We want the thickness of a hydrogen-capped film with (11-20) faces at which Si3Sn (R3m) has a band gap of 1.11 eV, within 0.03 eV. The calculations for this are done with r2SCAN in the unnamed plane-wave code. For this question, the runs are limited to 6.1, 8.1, 10.2 and 12.2 Å. Other settings cannot be computed here.

The first run, at 8.1 Å, gives 1.37 eV.

This value is above the target. With only one run, we cannot yet tell which direction helps, so we try 12.2 Å next and get 1.09 eV.

Good, that lies within the tolerance of the target value. The search ends here.